# Which of the crystals of three elements has the wanted maximum zone-centre phonon frequency without LO shift

Which of 13 crystals of three elements comes to a maximum zone-centre phonon frequency without LO shift of 310 cm⁻¹, give or take 20 cm⁻¹? To find out, revTPSS calculations in VASP are run for one candidate at a time.

The following table lists the candidates with the mean atomic mass of each, taken as known.

| candidate | structure | mean atomic mass (u) |
|---|---|---|
| BaSnO3 | cubic perovskite | 60.81 |
| InB3P4 | P-43m | 33.89 |
| In2AsP | P-4m2 | 83.88 |
| InBN2 | P-4m2 | 38.41 |
| LuAgS2 | R-3m | 86.74 |
| Li2ClF | P4/mmm | 17.08 |
| Ga2SbAs | P-4m2 | 84.03 |
| PbTiO3 | cubic perovskite | 60.61 |
| Lu4Bi3P | Pm-3m | 169.72 |
| Al2SbP | R3m | 51.67 |
| SrTiO3 | cubic perovskite | 36.70 |
| SnSiO4 | Cmmm | 35.13 |
| BaPbO3 | cubic perovskite | 78.51 |

Among crystals of three elements, a higher mean atomic mass has generally gone together with a lower maximum zone-centre phonon frequency without LO shift in earlier results, which helps to decide which candidate to try. First to be calculated is BaSnO3, which comes out at 610 cm⁻¹. Since the result lies above the target, the next candidate should have a higher mean atomic mass. The crystal LuAgS2, with 86.74 u, gives 300 cm⁻¹. The value is close enough to the target of 310 cm⁻¹, so the search ends with this crystal.